We searched 11 crystals of space group R3m that contain chlorine for one with an effective hole mass of 0.6 mₑ, within 0.1 mₑ, computing the effective hole mass of each candidate in turn with PBEsol in GPAW. Earlier calculations provide the minimum direct gap for the candidates, as summarised in the table.

<table>
<tr><th>candidate</th><th>minimum direct gap (eV)</th></tr>
<tr><td>K2TeBr3Cl3</td><td>2.37</td></tr>
<tr><td>Rb2SeI3Cl3</td><td>1.47</td></tr>
<tr><td>Cu3TeS3Cl</td><td>0.85</td></tr>
<tr><td>Cs2SnI3Cl3</td><td>0.78</td></tr>
<tr><td>AlCuAsCl</td><td>0.98</td></tr>
<tr><td>CsGeCl3</td><td>1.00</td></tr>
<tr><td>Rb2TeBr3Cl3</td><td>2.41</td></tr>
<tr><td>Cs2TeBr3Cl3</td><td>2.47</td></tr>
<tr><td>CsLuBr2Cl2</td><td>4.38</td></tr>
<tr><td>Cs2TeI3Cl3</td><td>2.03</td></tr>
<tr><td>Na2TeBr3Cl3</td><td>2.36</td></tr>
</table>

In earlier results for crystals of space group R3m that contain chlorine, the effective hole mass was mostly larger where the minimum direct gap was larger. The search uses this as a guide.

For Rb2TeBr3Cl3, the first candidate, the effective hole mass is 1.6 mₑ. This is too high, so we turned to a crystal with a smaller minimum direct gap: Cu3TeS3Cl, whose minimum direct gap is 0.85 eV, gives 0.8 mₑ. The result exceeds the target, so the next choice was Cs2SnI3Cl3, with its smaller minimum direct gap of 0.78 eV. It gives 0.6 mₑ. This is within the tolerance, so the crystal sought has been found after three runs.